The elastic constant C11 of 15 crystals of space group F-43m is to be calculated with PET-MAD-S 1.6 in UPET, one candidate at a time, until one meets 163 GPa within 9 GPa. Values of the volume per atom from earlier calculations are available for all candidates and appear in the table that follows.

| candidate | volume per atom (Å³) |
|---|---|
| Li2GaAu | 14.8 |
| Na2CdGe | 21.2 |
| LiIn2Cd | 22.3 |
| LiCdAuSn | 19.0 |
| BaLaCd4 | 27.4 |
| CaLaCd4 | 25.3 |
| CsRbInCuCl6 | 26.2 |
| Ge5SnN8 | 10.4 |
| Cu4PdSn | 13.6 |
| MgZrInIr | 18.0 |
| TiCu4Pt | 12.7 |
| SrLaCd4 | 26.3 |
| LuYMgOs | 21.3 |
| InCu2Au | 15.6 |
| BaLaMg4 | 31.1 |

Earlier results for crystals of space group F-43m show that those with a larger volume per atom mostly have a lower elastic constant C11, and this guided the choice of candidates.

For the first candidate, LuYMgOs, the calculation gives 130 GPa. The result is below the target, so LiCdAuSn, with a smaller volume per atom of 19.0 Å³, is calculated next and gives 67 GPa. With LiCdAuSn, the result moves away from the target despite the rule of thumb, so the volume per atom is not the only factor. The search goes on. With the result too low, the search moves to TiCu4Pt, whose volume per atom of 12.7 Å³ is smaller, and obtains 255 GPa. From the last two results, a linear estimate suggests a volume per atom of about 15.8 Å³. Among the remaining crystals, InCu2Au (15.6 Å³) lies nearest and gives 103 GPa. A linear estimate from the last two results places the target near a volume per atom of 14.5 Å³, so we take Li2GaAu, the closest remaining candidate at 14.8 Å³, which yields 78 GPa. The result for Li2GaAu moved away from the target, against the rule of thumb, so the volume per atom is not all that counts. The search continues. With the result too low, the search moves to Cu4PdSn, whose volume per atom of 13.6 Å³ is smaller, and obtains 161 GPa. The search thus ends with this crystal as the one that was sought.